For NbW (CsCl type), we seek the pressure giving a Fermi velocity of 8.069 ×10⁵ m/s, with a tolerance of 0.060 ×10⁵ m/s, from PBE calculations carried out in Quantum ESPRESSO. Calculations are available only at 0, 4, 8 and 16 GPa.

The first run, at 0 GPa, gives 7.797 ×10⁵ m/s. Starting from an extreme setting, the first run fell short of the target. With one side of the range excluded, 8 GPa was chosen next and gave 8.387 ×10⁵ m/s. Drawing a straight line through the last two results gives about 3.7 GPa for the target. At 4 GPa, the nearest setting available, the result is 8.095 ×10⁵ m/s. With this, the search for 8.069 ×10⁵ m/s is complete after three runs.

The runs described above are listed below in the order in which they were made.

```
pressure (GPa)  mean Fermi velocity (×10⁵ m/s)
0                                        7.797
8                                        8.387
4                                        8.095
```